Target: a volume per atom of 10.86 Å³ for TiO2 (Pbca), within 0.02 Å³. Calculations with PBEsol in GPAW 26.7.0 search over biaxial strain in the (001) plane. Only the settings -1.5, -0.75, 0, +0.75 and +1.5 % are available for runs.

Starting at −1.5 % gives 10.54 Å³. Because stretching a crystal usually gives it more volume, a value that is too low points to 0 %. That setting gives 10.70 Å³. The last two runs, joined by a straight line, point to about +1.50 %. +1.5 % is the closest available and gives 10.85 Å³. That meets the target of 10.86 Å³ within tolerance. The search stops here, after three runs.